The aim is to find the thickness of a film with (11-20) faces at which the mean nearest-neighbour distance of TaMoC2 (P-6m2) reaches 2.124 Å, within 0.003 Å. Calculations with PET-MAD-S 1.6 in UPET 0.3.1 are used. Results can be obtained for 4.4, 5.9, 7.4 and 8.9 Å, but not for intermediate or other settings.

A first run at 7.4 Å gives 2.113 Å. The value is too low. With a single run the direction is unclear, so a second run is made at 4.4 Å. It gives 2.069 Å. Going the other way, a run at 8.9 Å yields 2.126 Å. With the target of 2.124 Å met within tolerance, no further run is needed. The search took three runs.

The runs described above are collected below in the order performed.

```
thickness (Å),mean nearest-neighbour distance (Å)
7.4,2.113
4.4,2.069
8.9,2.126
```